Matching a required band gap among crystals that contain phosphorus

Goal: a band gap of 2.32 eV, within 0.20 eV, among 12 crystals that contain phosphorus. Candidates are run singly with PBE0@PBE in GPAW. Crystal structures were relaxed beforehand with PBEsol.

The table gives the known mean atomic mass of every candidate.

```
candidate          mean atomic mass (u)
Al3As2P (P3m1)                       44
P2Te2O9 (Cc)                         35
Ga3AsP2 (P-4m2)                      58
BaSrP4O12 (P2/m)                     30
Ga4As3P (I-42m)                      67
InBSbP (P3m1)                        70
BaNa3Sr2P3 (Amm2)                    53
YGaP2 (P3m1)                         55
RbBa2PCl2 (P-6m2)                    77
Mg2P2O7 (C2/m)                       20
Li3PS4 (I-42m)                       23
Al2AsP (P3m1)                        40
```

Earlier results for crystals that contain phosphorus mostly pair a higher mean atomic mass with a smaller band gap. The next candidate is chosen on that basis.

Starting with InBSbP, the calculated band gap is 1.43 eV.

The result is below target. Next is Ga3AsP2, with a lower mean atomic mass of 58 u, giving 2.71 eV.

Estimating linearly, the target corresponds to a mean atomic mass of about 62 u. Ga4As3P, at 67 u, is run next and gives 2.33 eV.

With this result inside the tolerance, this crystal is the answer. The search ends.